The 9 candidates are crystals that contain indium, and the aim is a Debye temperature of 247.29 K within 8.00 K. Calculations use PET-OMAD-S in UPET 0.3.1, one candidate per run.

Each candidate's mean atomic mass is known from the start. The values are as follows.

| candidate | structure | mean atomic mass (u) |
|---|---|---|
| In2SbAs | Pmm2 | 106.6 |
| Sc3Ga2InN6 | C2/m | 39.4 |
| YAl2InN4 | Cm | 39.2 |
| AlGaIn2Sb2As2 | Cm | 90.0 |
| GaInCu2S4 | I-42m | 55.0 |
| Ga2InSbAs2 | I-4m2 | 87.6 |
| Al2In6Sb7As | Cm | 104.4 |
| Al3Ga2InAs4P2 | P1 | 58.1 |
| Al3InP4 | R3m | 40.0 |

Earlier results for crystals that contain indium show that those with a higher mean atomic mass mostly have a lower Debye temperature. This was used to guide the choice.

First candidate: AlGaIn2Sb2As2. Result: 237.37 K. The value lies below the target. A lower mean atomic mass is therefore sought, and Ga2InSbAs2, at 87.6 u, gives 252.18 K. The crystal sought has been found.